The question is which of 14 crystals that contain aluminium has a band gap of 0.864 eV, within 0.070 eV. The band gap is calculated with PBE+D2 in Quantum ESPRESSO, one candidate at a time. Values of the mean nearest-neighbour distance from earlier calculations are available for all candidates and are shown below.

```
candidate   structure  mean nearest-neighbour distance (Å)
AlNi        CsCl type                               2.4803
AlFe        CsCl type                               2.4644
Al3As2N          P3m1                               2.1742
YAl3N4           Pmmm                               2.0810
Al3InN4         P-43m                               1.9470
Al4TeSe2S        P3m1                               2.4719
YScAl2N4         Pmmm                               2.1887
InAlN2          P-4m2                               1.9842
ScAl3      Cu3Au type                               2.8983
ScAlN2         P4/mmm                               2.1584
Al2SbAs           R3m                               2.4991
YSc2AlN4         Pmmm                               2.1854
AlAs         wurtzite                               2.4429
InAlN2            R3m                               1.9579
```

For crystals that contain aluminium, earlier calculations indicate that where the mean nearest-neighbour distance is larger, the band gap is mostly smaller. This trend steers the search.

1. The calculation for ScAl3, the first candidate, yields a band gap of 0.000 eV.
2. To bring the result up, a crystal with a smaller mean nearest-neighbour distance is needed, and Al2SbAs, with a mean nearest-neighbour distance of 2.4991 Å, gives 0.534 eV.
3. Following a straight line through the last two results, the target should lie at a mean nearest-neighbour distance of about 2.2524 Å. The nearest candidate still available is YScAl2N4, with 2.1887 Å, and it gives 0.813 eV.

With this the result falls inside the tolerance, which identifies the crystal that was looked for.